Among 12 crystals of space group P3m1, we look for a shear modulus of 47 GPa within 1 GPa. Candidates are run one after another, with EAM in LAMMPS. Here is the mean nearest-neighbour distance of each candidate, taken from earlier calculations.

```
candidate  mean nearest-neighbour distance (Å)
AlCuPt2                                  2.651
CoNiPd                                   2.534
CoNi2Cu                                  2.502
Co3Ni4Cu                                 2.498
Co10NiCu                                 2.501
CuAgPt                                   2.655
Co5Ag6Au                                 2.636
Co10NiAg                                 2.500
Fe2NiAg                                  2.573
Co5CuAg6                                 2.635
Co9Cu5                                   2.508
Fe2Co5Pt3                                2.525
```

We use a trend from earlier results for crystals of space group P3m1: where the mean nearest-neighbour distance is larger, the shear modulus is mostly lower. We start with Co3Ni4Cu, which gives 70 GPa. Since the result is too high, the next candidate has a larger mean nearest-neighbour distance: AlCuPt2, at 2.651 Å, giving 47 GPa. This crystal is the one we were looking for.